Among 10 crystals of space group I4/mmm that contain tin, which reaches a volume per atom of 18.9 Å³ to within 0.5 Å³? VASP calculations with PBE, one candidate at a time, will tell.

The mean atomic mass of each candidate, known beforehand, is listed below.

```
candidate  mean atomic mass (u)
SnF4                      38.94
Sn3PbSe4                 109.90
Sn2Bi3O3                 114.04
Ge3SnTe4                 105.88
SnH                       59.86
GaSn3                    106.46
Hf2SnS2                  107.96
Nb3Sn                     99.36
SrSn2O3                   62.17
CaSn2Se3                  85.74
```

Guide for the choice: in earlier results for crystals of space group I4/mmm that contain tin, the volume per atom was mostly larger where the mean atomic mass was higher.

First run: Sn2Bi3O3, giving 25.4 Å³. Too high, so next comes a crystal with a lower mean atomic mass: Nb3Sn, at 99.36 u. It gives 19.0 Å³. It meets the target 18.9 Å³, and the search ends with this crystal.